### Determination of the strain along [010] under uniaxial stress at which Y2AlSi2 (Immm) attains a specified mean nearest-neighbour distance

Calculations with PBEsol in VASP 6.6.1 are used to establish the strain along [010] under uniaxial stress that gives Y2AlSi2 (Immm) a mean nearest-neighbour distance of 2.6895 Å, to within 0.0020 Å. Runs are limited to the following settings: 0, +1.5, +3 and +4.5 %.

The first run, at 0 %, gives 2.6631 Å. So far the value is too low. It is known that stretching a crystal usually moves its atoms apart, and the search is therefore moved to +1.5 %, where 2.6759 Å results. On a straight line through the last two results the target lies near +3.1 %. This is approximated by +3 %, which gives 2.6889 Å. Agreement with the target within the tolerance is reached, and the search is closed, three runs having been made.